**A target ionisation energy among sheets that contain selenium**

We want a crystal among 8 sheets that contain selenium whose ionisation energy is 5.81 eV to within 0.03 eV. Each candidate is calculated separately with r2SCAN+D4 in VASP. The crystal structures had been relaxed with r2SCAN+D3(BJ) before these calculations.

The band gap of every candidate is known from earlier calculations and listed below.

| candidate | form | band gap (eV) |
|---|---|---|
| GaSe | 3 layers | 1.8 |
| Bi2TeSe2 | 2 layers | 1.1 |
| Sb4Te3Se3 | single layer | 0.8 |
| In4Se3S | 2 layers | 1.6 |
| Sb2Se3 | 3 layers | 0.4 |
| BiSbTe2Se | 2 layers | 0.7 |
| TeSeO6 | 2 layers | 3.0 |
| BiSbTeSe2 | 2 layers | 0.9 |

The choice follows a trend from earlier results for sheets that contain selenium: where the band gap is larger, the ionisation energy is mostly higher as well. The first calculation, for In4Se3S, gives an ionisation energy of 5.99 eV. To bring the value down, the next choice has a smaller band gap: BiSbTeSe2, with 0.9 eV, giving 5.62 eV. A straight line through the two latest results reaches the target at a band gap near 1.3 eV. Bi2TeSe2 has the closest band gap of the remaining crystals, 1.1 eV, and yields 5.83 eV. The search ends with Bi2TeSe2, which gives 5.83 eV.